**Finding the biaxial strain in the (001) plane that gives CeCo2Si2 (I4/mmm) a chosen minimum optical phonon frequency**

The question here is at which biaxial strain in the (001) plane the minimum optical phonon frequency of CeCo2Si2 (I4/mmm) reaches 147.1 cm⁻¹, within 0.4 cm⁻¹. We answer it with calculations using PET-OMat-S in UPET. Keep in mind that runs exist for -2, -1, 0, +1 and +2 % only.

At 0 %, the first run gives 143.0 cm⁻¹. That is too low, and one run alone does not show which way to go, so a second run is made at +1 %. It gives 140.9 cm⁻¹. A linear estimate from the last two runs puts the target near -2.0 %. We use the closest available setting, -2 %, and get 147.3 cm⁻¹. This is within tolerance: 147.3 cm⁻¹ at -2 %. The search took three runs.